Which of 9 crystals with the cubic Laves structure has a maximum zone-centre phonon frequency without LO shift of 380 cm⁻¹, within 7 cm⁻¹? To answer this, candidates are calculated one after another with EAM in LAMMPS. For each candidate, the volume per atom was already available from earlier calculations:

| candidate | volume per atom (Å³) |
|---|---|
| MgAg2 | 19.5 |
| Au2Pb | 21.1 |
| ZrFe2 | 13.7 |
| ZrMo2 | 18.1 |
| ZrW2 | 18.5 |
| TaFe2 | 13.0 |
| ZrCo2 | 13.9 |
| TiMo2 | 17.6 |
| Cu2Au | 13.6 |

The next candidate was chosen using a trend from earlier results for crystals with the cubic Laves structure: a larger volume per atom mostly goes with a lower maximum zone-centre phonon frequency without LO shift.

1. Starting with ZrW2, the calculated maximum zone-centre phonon frequency without LO shift is 260 cm⁻¹.
2. The result is below the target, so we choose a crystal with a smaller volume per atom, namely ZrFe2 (13.7 Å³). It gives 399 cm⁻¹.
3. A straight line through the last two results puts the target at a volume per atom of about 14.4 Å³. Of the remaining candidates, ZrCo2 comes nearest (13.9 Å³), and it gives 378 cm⁻¹.

This crystal meets the target within the tolerance, which ended the search after three runs.